**Tuning the volume per atom of Sn4TeSe2S5 (Cm) by share of Sn replaced by Hf**

For Sn4TeSe2S5 (Cm), the question is which share of Sn replaced by Hf gives a volume per atom of 25.224 Å³ within 0.050 Å³. Each run is a PET-MAD-S 1.6 calculation in UPET 0.3.1. The answer is limited to the computed settings, which are 0, 25, 50, 75 and 100 %.

First run: 75 %, giving 24.934 Å³. This is too low, and one run does not show which way to go, so a second run is made at 50 %. It gives 25.242 Å³. The result meets the target of 25.224 Å³ within the tolerance. The search is complete. The runs, interpolated, place exactly 25.224 Å³ near 51.5 %.